Find, with PBE in the unnamed plane-wave code, the share of Si replaced by Sn that gives Si3Ge3N8 (R-3m) a Young's modulus of 410.3 GPa within 10.0 GPa. The search is restricted to the settings 0, 33.3, 66.7 and 100 %.

The first run, at 100 %, gives 271.3 GPa.
With the extreme setting the value is too low, which leaves settings on one side only. 66.7 % comes next and gives 311.6 GPa.
The trend is right but too small, so 0 % follows and gives 477.3 GPa.
A linear estimate puts the target at about 27 %, so 33.3 % is next and gives 403.6 GPa.
This lies within the tolerance. Done after four runs.